Aim: among 15 crystals that contain gallium, find one with a minimum direct gap of 1.5 eV, within 0.2 eV. Candidates are calculated one by one with HSE06@PBE in GPAW 26.7.0. The crystal structures were relaxed beforehand with LDA. The mean atomic mass is already known for each candidate:

```
candidate   structure  mean atomic mass (u)
GaAlSb2            Cm                 85.06
Al2GaAs3        I-4m2                 58.08
GaIn2AsP2        Imm2                 72.71
GaN          wurtzite                 41.87
KGaF4           I-4m2                 30.80
GaTlSe2        I4/mcm                108.01
TaGaO4             C2                 52.44
Al2GaInS6          Cm                 43.09
TaGaO4         P3_121                 52.44
GaInP2           P3m1                 61.62
Ga2AsP            R3m                 61.34
GaAl3As4           Cm                 56.29
Ga3As2P          P3m1                 65.00
Ga2Cd3SnO8         Cm                 51.67
TaGaO4             P1                 52.44
```

Earlier results for crystals that contain gallium show that a higher mean atomic mass mostly goes with a smaller minimum direct gap. This guides the choice of the next candidate. Run 1: GaAlSb2. Result 0.9 eV. Being below the target, this result points to a crystal with a lower mean atomic mass. GaIn2AsP2, whose mean atomic mass is 72.71 u, gives 1.4 eV. This crystal is the one sought. Search complete.